A density of 2.0 g/cm³, to within 0.1 g/cm³, is sought among 9 crystals that contain potassium. Each candidate in turn is calculated with PBE in VASP 6.6.1.

The mean atomic mass of each candidate is already known and is listed below.

| candidate | structure | mean atomic mass (u) |
|---|---|---|
| K2F | cubic Laves | 32.4 |
| KTi | P4/nmm | 43.5 |
| KI2 | P6/mmm | 97.6 |
| KNb3O | Pm-3m | 66.8 |
| KMn | CsCl type | 47.0 |
| KMgBe6 | R-3m | 14.7 |
| KI | CsCl type | 83.0 |
| K3C | Cu3Au type | 32.3 |
| K6SbP | Fm-3m | 48.4 |

In earlier results for crystals that contain potassium, a higher density was mostly found where the mean atomic mass was higher. This relation, limited to crystals that contain potassium, is used to select candidates.

The first candidate is K2F, with a density of 1.3 g/cm³.

This is too low, so the next candidate has a higher mean atomic mass: KTi, with 43.5 u. It gives 2.0 g/cm³.

That is within the tolerance: KTi gives 2.0 g/cm³, and two runs were needed in all.